Finding the biaxial strain in the (0001) plane at which Te (P3_221) attains a chosen mean nearest-neighbour distance

The aim here is to find at which biaxial strain in the (0001) plane the mean nearest-neighbour distance of Te (P3_221) comes to 2.9586 Å, within 0.0008 Å. I answer this with PBE+D4 calculations in CP2K. Calculations can be carried out only at the following settings: -2, -1, 0, +1 and +2 %.

My first run used -1 % and gave a value of 2.9628 Å. With the result above the target and no direction yet known, I tried -2 % next, which gave 2.9660 Å. The last two runs, joined by a straight line, point to about +0.3 %. At 0 %, the closest available setting, I obtained 2.9590 Å. This lies within the tolerance around the target of 2.9586 Å, so I ended the search after three runs.

The complete sequence of runs described above is listed in the following table.

| strain (%) | mean nearest-neighbour distance (Å) |
|---|---|
| -1 | 2.9628 |
| -2 | 2.9660 |
| 0 | 2.9590 |